The runs below seek the strain along [001] under uniaxial stress at which ZnCdO2 (Pmc2_1) has a volume per atom of 15.03 Å³, within 0.01 Å³. All of them were carried out with RPBE in GPAW 26.7.0. The settings available for runs are 0, +1, +2 and +3 %, and each run uses exactly one of them.

At 0 %, the starting point, the calculation yields 14.94 Å³. The value so far was too low, and since stretching a crystal usually gives it more volume, the search moved to +1 %, which gave 14.99 Å³.

Drawing a straight line through the two most recent results puts the target at about +1.8 %. The closest setting that can be used is +2 %, which gives 15.04 Å³. As this lies within the tolerance of the target, the search ended at this point.